# The formation energy of crystals that contain tungsten and the choice of a crystal

Among 14 crystals that contain tungsten, we look for one whose formation energy is -0.9650 eV/atom, to within 0.0400 eV/atom. Each candidate is calculated in turn with rev-vdW-DF2, using Quantum ESPRESSO 7.5. Earlier calculations give the mean nearest-neighbour distance of every candidate. These values are collected in the following table.

| candidate | structure | mean nearest-neighbour distance (Å) |
|---|---|---|
| ReW2MoTe8 | Pmm2 | 2.725 |
| WBiF | P-6m2 | 2.643 |
| Ti2WMoTe8 | P-6m2 | 2.762 |
| TaNbW2Te8 | P-6m2 | 2.775 |
| W2Sn3Se5S5 | P3m1 | 2.575 |
| WMoTeSe3 | P3m1 | 2.573 |
| TaWSeS3 | P3m1 | 2.467 |
| TaWS4 | P-6m2 | 2.446 |
| W2Se3S | Cm | 2.479 |
| WSe2 | P6_3/mmc | 2.544 |
| TaW3Te2Se6 | P-6m2 | 2.595 |
| TiW4 | R-3m | 2.719 |
| WPbTe2S2 | P3m1 | 2.857 |
| WMo2Te4Se2 | P3m1 | 2.667 |

Within crystals that contain tungsten, earlier results show a larger mean nearest-neighbour distance mostly paired with a higher formation energy, and this is what guides the choice here.

For WMo2Te4Se2, the first candidate, the calculation gives a formation energy of -0.3232 eV/atom. The result lies above the target. We therefore turn to a crystal with a smaller mean nearest-neighbour distance, namely TaWS4 (2.446 Å), and obtain -1.0787 eV/atom. A straight line through the last two points meets the target at a mean nearest-neighbour distance of about 2.479 Å. The nearest candidate left, W2Se3S with 2.479 Å, gives -0.6542 eV/atom. Joining the last two results by a straight line, we expect the target at a mean nearest-neighbour distance of about 2.455 Å. Among those left, TaWSeS3 (2.467 Å) is nearest and gives -0.9750 eV/atom. This crystal is therefore the one we were looking for.